### Finding the biaxial strain in the (10-10) plane that gives MgZn2O3 (P6_3mc) a chosen density

For MgZn2O3 (P6_3mc), I searched for the biaxial strain in the (10-10) plane that gives a density of 4.47 g/cm³ within 0.01 g/cm³, using calculations with PBE in VASP 6.6.1. Only 0, +1, +2 and +3 % could be used as settings in my runs.

I started at 0 % and got 4.56 g/cm³. Because stretching a crystal usually lowers its density, and my value was too high, I tried +1 % next and obtained 4.52 g/cm³. A linear estimate from the last two runs put the target at about +2.2 %. I could not use that value exactly, so I ran +2 % instead and obtained 4.47 g/cm³. That is close enough to the target of 4.47 g/cm³, and the search ended after three runs.

The runs I made, listed in the same order as I did them, are shown in this table.

| strain (%) | density (g/cm³) |
|---|---|
| 0 | 4.56 |
| 1 | 4.52 |
| 2 | 4.47 |